### Finding the strain along [001] under uniaxial stress that gives AlFe (CsCl type) its target transverse strain

We want the strain along [001] under uniaxial stress at which the transverse strain of AlFe (CsCl type) comes to -0.4 %, give or take 0.1 %, and we are finding it with PBEsol in VASP. For now, the set of settings we can run is limited to -2, -1, +1 and +2 %.

The first run, at -2 %, gives 0.7 %. So far the result is too high. Since a crystal that is stretched in one direction usually shrinks across it, we moved to -1 % next, and that gave 0.3 %. The linear estimate from the two most recent runs is about +0.8 %, so we went to the nearest available setting, +1 %. That gives -0.3 %. That result falls inside the tolerance, which completes the search.